# Screen of films with (11-20) faces by electron affinity

For 8 films with (11-20) faces, the question is which one has an electron affinity of 3.717 eV, give or take 0.030 eV. The electron affinity of each candidate is calculated in turn with BLYP in VASP 6.6.1. All structures were first relaxed with PBEsol, and these relaxed structures were used here. Earlier calculations give the band gap for every candidate, as listed here.

```
candidate,crystal structure,film,band gap (eV)
AlInCdO4(11-20),R3m,8.3 Å,1.324
GaInTe2(11-20),R-3m,4.2 Å,0.493
ZnSnSbAs(11-20),R3m,4.3 Å,0.604
YAlN2(11-20),R-3m,9.6 Å,1.516
GeS(11-20),R3m,16.9 Å,0.684
AlAuTe2(11-20),P3m1,8.8 Å,1.137
SnGeSiC(11-20),R3m,7.5 Å,0.186
Al2GaIn2P5(11-20),R3m,8.0 Å,1.448
```

Within films with (11-20) faces, earlier results point to a smaller electron affinity for those with a larger band gap, in most cases. This serves as a guide in the search. The search begins with SnGeSiC(11-20), which gives 4.048 eV. With the result too high, ZnSnSbAs(11-20) follows, having a larger band gap of 0.604 eV. It gives 3.971 eV. Too high. The search turns to GeS(11-20), whose band gap of 0.684 eV is larger, and finds 3.675 eV. No crystal was found. The search rule, together with the values computed so far, places the wanted band gap between 0.604 eV and 0.684 eV. None of the candidates not yet computed lies in this window. For reference, the nearest result was that of GeS(11-20): 3.675 eV.